The target is a longitudinal speed of sound of 6.809 km/s, within 0.100 km/s, among 13 crystals that contain zirconium. We evaluate the candidates singly with MACE-MPA-0 in MACE. Previous calculations supply the volume per atom for each candidate, listed here.

| candidate | volume per atom (Å³) |
|---|---|
| Sc3ZrHf2FeTe2 (Amm2) | 21.431 |
| MgZrAl2O6 (P4/mmm) | 9.737 |
| ZrFe6SiGe5 (P-6m2) | 13.579 |
| BaZrSeO2 (P4/mmm) | 20.293 |
| Ba3Zr2HfO9 (P4/mmm) | 15.239 |
| Zr5Se3S (Cm) | 21.951 |
| ZrHf3Si4 (Cmc2_1) | 17.152 |
| Sr2ZrHfP4 (Imma) | 22.992 |
| Zr3TiPd4Sn4 (P-43m) | 21.281 |
| Zr2V3Mn (R-3m) | 16.012 |
| ScZrAg5Hg (Amm2) | 19.317 |
| Zr2HfN3 (P2/m) | 12.047 |
| Zr5As3C2 (R-3m) | 17.161 |

The search draws on earlier results for crystals that contain zirconium, in which the longitudinal speed of sound is mostly lower where the volume per atom is larger. For Zr5Se3S, the first candidate, we obtain a longitudinal speed of sound of 4.690 km/s. The result falls short of the target. We therefore pick Zr2V3Mn, whose volume per atom is smaller at 16.012 Å³, and obtain 5.323 km/s. Since the value lies below the target, we choose a smaller volume per atom and calculate Zr2HfN3 (12.047 Å³), which gives 6.804 km/s. With this result the search finds its crystal and stops after three runs.